Screening crystals of four elements for a target bulk modulus

Among 11 crystals of four elements, the workflow seeks one with a bulk modulus within 6.00 GPa of 218.00 GPa, calculating the bulk modulus with PBEsol in VASP for one candidate at a time. The following formation energies come from earlier calculations on the candidates.

| candidate | structure | formation energy (eV/atom) |
|---|---|---|
| CsK2La3S6 | C2/m | -1.9037 |
| SrCaMn2O6 | Fm-3m | -2.3372 |
| In4SbAsP2 | Cm | -0.1333 |
| HgGeTeS | P4/mmm | -0.0251 |
| GaIn3Sb3P | Pm | -0.0675 |
| Sc2SiGeO7 | Cm | -2.9525 |
| La2MgSiO6 | R-3 | -3.3058 |
| CaTaNO2 | P4mm | -2.4188 |
| MgGeAsP | I2_12_12_1 | -0.2586 |
| YScAl2O6 | P4/mmm | -3.1623 |
| KAlC2O6 | R-3 | -2.0369 |

Within crystals of four elements, candidates with a higher formation energy have mostly shown a lower bulk modulus in earlier results, which directs the selection. CsK2La3S6 comes first and gives 40.34 GPa. This is too low, so the next candidate has a lower formation energy: YScAl2O6, with -3.1623 eV/atom. It gives 215.71 GPa. The crystal therefore meets the target 218.00 GPa, which completes the search.